Which of 9 crystals of space group Cm has a maximum zone-centre phonon frequency without LO shift of 327.3 cm⁻¹, within 20.0 cm⁻¹? To find out, the maximum zone-centre phonon frequency without LO shift is calculated with PET-OMat-S+D3(BJ) in UPET, one candidate at a time.

For every candidate, the bulk modulus is known from previous calculations, as the following table shows.

```
candidate     bulk modulus (GPa)
Ga3In3Te2Se4                  27
Al4B3P7                      111
Sn5Se7S3                      35
Sb6Te8Se                      28
B2PN                         184
WMoTe2S2                      49
GaIn3Se3S                     29
WMo3Se2S6                     56
Bi6Te4Se3S2                   34
```

The choice is guided by a trend seen in earlier results for crystals of space group Cm: those with a higher bulk modulus mostly have a higher maximum zone-centre phonon frequency without LO shift as well.

To start with, Ga3In3Te2Se4 is calculated and gives 253.5 cm⁻¹.

Since the value is below the target, the search moves to a crystal with a higher bulk modulus, namely Sn5Se7S3 (35 GPa), which gives 295.6 cm⁻¹.

Being too low, the result points towards a higher bulk modulus, so WMo3Se2S6 is tried next. Its bulk modulus is 56 GPa, and it yields 447.1 cm⁻¹.

Since the value is above the target, the search moves to a crystal with a lower bulk modulus, namely WMoTe2S2 (49 GPa), which gives 396.5 cm⁻¹.

After four runs, the search ends without a match. Judging by the results gathered so far and the rule that steered the search, the crystal we are looking for should have its bulk modulus somewhere between 35 GPa and 49 GPa, yet none of the candidates still untried falls in that window. The nearest result came from Sn5Se7S3, at 295.6 cm⁻¹.